At which pressure does the mean nearest-neighbour distance of GeSn2C (Pmn2_1) reach 2.277 Å, within 0.001 Å? Calculations with PBEsol in VASP answer this. Calculations are available only at the following settings: 0, 1, 2 and 3 GPa.

We start at 0 GPa and obtain 2.298 Å. The value so far is too high. Since pressure usually brings the atoms closer together, the next setting should lie on the side this indicates, so we try 1 GPa. It gives 2.290 Å. From a straight line through the two most recent results, the target lies at about 2.6 GPa. So the next run is at 3 GPa, the nearest available setting. It gives 2.277 Å. The search therefore ends after three runs, since the result is within the tolerance.

To summarize, the table that follows gives each run in turn, in the order in which they were made.

```json
[
  {"pressure (GPa)": 0, "mean nearest-neighbour distance (Å)": 2.298},
  {"pressure (GPa)": 1, "mean nearest-neighbour distance (Å)": 2.290},
  {"pressure (GPa)": 3, "mean nearest-neighbour distance (Å)": 2.277}
]
```